I have 15 crystals of space group Cm to choose from and want one with a minimum direct gap of 1.71 eV, within 0.06 eV. The minimum direct gap is calculated with PW91 in SIESTA 5.4.2, candidate by candidate. All structures come from an earlier relaxation with PBE.

The table below gives the mean atomic mass of each candidate, which is known in advance.

| candidate | mean atomic mass (u) |
|---|---|
| AlGa3O6 | 33 |
| MgZnO2 | 30 |
| AlInO3 | 38 |
| Ge2Bi2Te4S | 123 |
| Zn5CdS6 | 53 |
| In2Cd3GeO8 | 55 |
| KNaPt4Se3S3 | 98 |
| Ga3InO6 | 42 |
| Ge2SnTe2Se | 100 |
| ZnCdSn2O6 | 51 |
| Sc2Ge2Te4S | 86 |
| MgZnSn2O6 | 42 |
| Zn2Cd2HgS5 | 72 |
| Si3Sn2C5 | 38 |
| Al3Ga2Sb3As2 | 74 |

Earlier results for crystals of space group Cm show that those with a higher mean atomic mass mostly have a smaller minimum direct gap. I use this to guide my choice.

My first calculation is for Zn2Cd2HgS5, and it gives 1.04 eV.

That is too low, so I turn to a crystal with a lower mean atomic mass: MgZnSn2O6, whose mean atomic mass is 42 u. It gives 1.67 eV.

With this crystal I have found the one with 1.71 eV, after two runs in all.